Which pressure brings the Drude plasma energy of Pt (fcc) to 8.88 eV, give or take 0.01 eV? The answer comes from LDA calculations in Elk 10.4.9. Before these calculations, the crystal structures had been relaxed with PBEsol. At present, the runs are limited to 0, 1.5, 3 and 6 GPa.

At 6 GPa, the starting run gives 9.09 eV. A first run at the edge of the range gave a value that was too high. Because settings remain on one side only, 3 GPa is tried next. It gives 8.99 eV.

A straight line through the last two runs reaches the target at about -0.3 GPa. The nearest available setting is 0 GPa, which gives 8.89 eV. That result is close enough to 8.88 eV, and the search stops after three runs.